Screening crystals of space group P-3m1 for a target density

Search among 14 crystals of space group P-3m1 for a density of 7.198 g/cm³ (tolerance 0.300 g/cm³). Each candidate run separately, mBEEF in VASP.

Listed below: candidates and mean atomic mass (known beforehand).

\begin{tabular}{lr}
\hline
candidate & mean atomic mass (u) \\
\hline
Zr2VC3 & 45 \\
Sn2PbTe3 & 138 \\
Y2O3 & 45 \\
In2Au2Pd & 146 \\
Zn2Al3 & 42 \\
Al3Pd2 & 59 \\
Sn2PbS3 & 90 \\
Al3Co2 & 40 \\
In2AgAu2 & 146 \\
Sn2PbSe3 & 114 \\
Sr2NiPtO6 & 53 \\
TiNbAlC & 45 \\
MgPb2S3 & 89 \\
Nb2VC3 & 45 \\
\hline
\end{tabular}

Earlier results for crystals of space group P-3m1 show that a higher mean atomic mass mostly goes with a higher density. This guides the choice of candidates here.

1. Start with In2AgAu2: 11.637 g/cm³.
2. Too high, so the search moves to a lower mean atomic mass. Al3Pd2, with 59 u, gives 6.231 g/cm³.
3. This is too low, so the next candidate has a higher mean atomic mass: MgPb2S3, with 89 u. It gives 6.292 g/cm³.
4. Below target, so higher mean atomic mass next: Sn2PbSe3, mean atomic mass 114 u, gives 6.731 g/cm³.
5. Linear estimate: mean atomic mass about 141 u. Closest remaining candidate Sn2PbTe3 (138 u): 7.020 g/cm³.

Accepted as the crystal looked for. Total: five runs.